The task is to find, among 12 crystals of space group Cmc2_1, a crystal whose volume per atom is 24.5 Å³ to within 1.0 Å³. I run PET-OMat-S calculations in UPET for one candidate after another.

The table below gives the mean atomic mass of each candidate, which is known in advance.

| candidate | mean atomic mass (u) |
|---|---|
| MgZnCdO3 | 42 |
| ScTaO4 | 48 |
| CdPb2As2 | 135 |
| La2Ti2O7 | 44 |
| MgCd2Se3 | 81 |
| MgCd2Te3 | 105 |
| Cu2SiS3 | 42 |
| Cs2Te3 | 130 |
| BaCa2Sb2 | 92 |
| MgCd2S3 | 58 |
| CsKTe3 | 111 |
| Mg2CdS3 | 43 |

For crystals of space group Cmc2_1, earlier results suggest that the volume per atom is mostly larger where the mean atomic mass is higher. I let this guide the search.

My first calculation is for MgZnCdO3, and it gives 13.7 Å³. Too low, so the next candidate should have a higher mean atomic mass. I pick MgCd2Se3, with 81 u, which gives 28.9 Å³. The result lies above the target. Next I take MgCd2S3, with a lower mean atomic mass of 58 u, and obtain 25.1 Å³. This candidate is the one I wanted, found after three runs.